Tuning the in-plane stress of Na2LiCuSe2 (P-6m2) through the biaxial strain in the (0001) plane

We look for the biaxial strain in the (0001) plane that brings the in-plane stress of Na2LiCuSe2 (P-6m2) to 0.5 GPa (tolerance 0.1 GPa), calculating with PBEsol in the unnamed code. Calculations can be done at -1, -0.5, +0.5 and +1 % and at no other setting.

A first run at +1 % comes out at 1.2 GPa. The value so far is too high. Since more stretching needs more tensile stress, the next setting to try is −0.5 %. It gives −0.6 GPa. A linear estimate from the last two points puts the target near +0.42 %. We run the closest available setting, +0.5 %, and get 0.6 GPa. This meets the target, and we stop.

Below is a summary of the runs, in the sequence they were carried out.

| strain (%) | in-plane stress (GPa) |
|---|---|
| 1 | 1.2 |
| −0.5 | −0.6 |
| 0.5 | 0.6 |